**The Young's modulus across crystals that contain phosphorus: finding a match**

Here the question is which crystal among 15 crystals that contain phosphorus reaches a Young's modulus of 117.31 GPa, within 3.00 GPa. We calculate the Young's modulus candidate by candidate with PET-MAD-S 1.6 in UPET 0.3.1. The table below lists the volume per atom of every candidate, taken from earlier calculations.

```
candidate,structure,volume per atom (Å³)
ZnBeGeSnP4,Ama2,20.059
Al12Sb2As9P,Pm,23.736
Al3B3Sb5P,P3m1,22.022
Ca4NbPS8,C2/m,22.588
SnP,P-3m1,25.495
AlGa3Sb2P2,P3m1,24.456
Ga2InAsP2,Imm2,22.807
Al6Sb3As2P,P31m,25.723
Ga4SbAsP2,Cm,22.891
B4P3N,P-43m,10.175
BaPH,R3m,24.472
Al5As3P2,Imm2,21.930
Ga4In2Sb4AsP,P3m1,28.237
Al3Ga3AsP5,P3m1,20.814
Ga3SbPN,P3m1,19.641
```

The choice of candidates is guided by earlier results for crystals that contain phosphorus, in which a larger volume per atom mostly comes with a lower Young's modulus.

1. We start with B4P3N, whose Young's modulus comes out as 400.74 GPa.
2. Since we are above the target, the next candidate should have a larger volume per atom. We choose Al12Sb2As9P, whose volume per atom is 23.736 Å³, and get 95.76 GPa.
3. From the last two results, a linear estimate gives a volume per atom of roughly 22.778 Å³. Among the candidates left, Ga2InAsP2 is nearest with 22.807 Å³. The result is 100.19 GPa.
4. Because the value is below the target, we look for a smaller volume per atom and take Al3B3Sb5P (22.022 Å³). Its result is 112.04 GPa.
5. Too low. A crystal with a smaller volume per atom should bring us closer, so we try Al5As3P2 with 21.930 Å³, which gives 107.34 GPa.
6. Contrary to the rule of thumb, Al5As3P2 takes us further from the target. Clearly the volume per atom does not decide everything, and the search goes on. Since we are below the target, the next candidate should have a smaller volume per atom. We choose Al3Ga3AsP5, whose volume per atom is 20.814 Å³, and get 118.15 GPa.

The search among the crystals is complete, since this one meets the target of 117.31 GPa.